# Effect of pressure on the lattice parameter b of SiTeO4 (Cmmm)

The search determines the pressure at which the lattice parameter b of SiTeO4 (Cmmm) reaches 6.6158 Å to within 0.0100 Å, using PBE calculations in GPAW 26.7.0. Values exist only at 0, 10, 15 and 20 GPa, with no intermediate settings.

A first calculation at 0 GPa yields 6.7530 Å. It is known that pressure usually shortens the lattice parameters. As the value obtained so far is too high, 15 GPa is chosen next and yields 6.5610 Å. A linear estimate places the target at about 10.7 GPa. The run at the nearest setting, 10 GPa, yields 6.6162 Å. The result matches the target of 6.6158 Å within the tolerance, so the search ends after three runs.

All runs are summarized below in the order in which they were carried out.

```json
[
  {"pressure (GPa)": 0, "b (Å)": 6.7530},
  {"pressure (GPa)": 15, "b (Å)": 6.5610},
  {"pressure (GPa)": 10, "b (Å)": 6.6162}
]
```